Adjusting share of Te replaced by Se to reach a chosen lattice parameter a in PbTe (rock salt)

Goal: a lattice parameter a of 6.186 Å (tolerance 0.020 Å) for PbTe (rock salt), by adjusting the share of Te replaced by Se. Method: LDA in CP2K 2026.2. Calculations can be carried out at 0, 25, 50, 75 and 100 % and at no other setting.

The first run, at 100 %, gave 6.003 Å.

Because the first result was too low at the extreme setting, only one side of the range is left to search. I took 75 % next and obtained 6.094 Å.

From a straight line through the last two runs I expected the target near 50 %. The run at 50 %, the nearest setting, gave 6.186 Å.

The result lies within the tolerance of the target, so no further runs are needed.